## Searching crystals of three elements for a target effective electron mass

Goal: among 11 crystals of three elements, one with an effective electron mass of 3.15 mₑ, within 0.06 mₑ. The effective electron mass is calculated per candidate with mBJ in VASP. Before the calculations, each structure was relaxed using r2SCAN. Known values of the minimum direct gap from earlier calculations are given for all candidates in the table below.

```
candidate	structure	minimum direct gap (eV)
Mg3TeSe2	P6_3mc	2.930
Li2CO3	P6_3/mmc	6.658
Mg2ZnO3	P3m1	3.790
Cd4Te3Se	Cm	1.567
ZrTi2O6	Immm	2.799
SiPb2O4	I4/mmm	3.168
In2AsP	Pm	0.996
Na2HgSe2	I4/mmm	2.494
ZnHgSe2	Pmn2_1	1.067
LuNbO4	Cmmm	3.202
Sr3Ta2O8	R-3m	6.260
```

The search is guided by earlier results for crystals of three elements: where the minimum direct gap is larger, the effective electron mass is mostly larger too.

Starting with Cd4Te3Se, we get 0.16 mₑ. This is too low, so the next candidate has a larger minimum direct gap: Li2CO3, with 6.658 eV. It gives 3.14 mₑ. This crystal meets the target of 3.15 mₑ, and the search stops here.